For V3Mn3Sn2 (P-6m2), we look for the share of V replaced by Ta giving a density of 8.2 g/cm³, accepting results within 0.2 g/cm³. The calculations use PBEsol in VASP. The workflow supports runs at the following settings only: 0, 33.3, 66.7 and 100 %.

The search begins with a run at 66.7 %. The result is 10.9 g/cm³. The result exceeds the target. To establish the direction, a further run is made at 100 %, returning 12.1 g/cm³.

The change was in the wrong direction, so we turn back and run at 0 %, which yields 8.2 g/cm³. As this falls within the tolerance, the search is complete after three runs.